The target is a formation energy of -1.1935 eV/atom, within 0.0500 eV/atom, among 9 crystals that contain zirconium. Each candidate is calculated separately with PET-OMat-S in UPET. For each candidate, the mean nearest-neighbour distance is known from earlier calculations:

\begin{tabular}{lr}
\hline
candidate & mean nearest-neighbour distance (Å) \\
\hline
Zr3Ti3N4 (Cm) & 2.12 \\
ZrCuGe2 (P4/nmm) & 2.62 \\
ZrTi2NbSi4 (Pmmm) & 2.63 \\
ZrNb4CrN6 (P3m1) & 2.18 \\
ZrHfN2 (P2/m) & 2.26 \\
ZrHf4NbN6 (P3m1) & 2.25 \\
ZrVN2 (Pmm2) & 2.16 \\
ZrHfTiN3 (I4mm) & 2.19 \\
ZrInCdNi2 (Cmmm) & 2.64 \\
\hline
\end{tabular}

For crystals that contain zirconium, earlier results link a larger mean nearest-neighbour distance to a higher formation energy in most cases, which guides the choice of candidate.

Calculated first, Zr3Ti3N4 gives -1.3975 eV/atom. Too low. Moving to a larger mean nearest-neighbour distance, the next candidate is ZrNb4CrN6 (2.18 Å), which yields -0.9872 eV/atom. The last two results, joined by a straight line, suggest a mean nearest-neighbour distance of about 2.15 Å. Among the rest, ZrVN2 (2.16 Å) is nearest. It gives -1.1738 eV/atom. This crystal is the one looked for, found after three runs.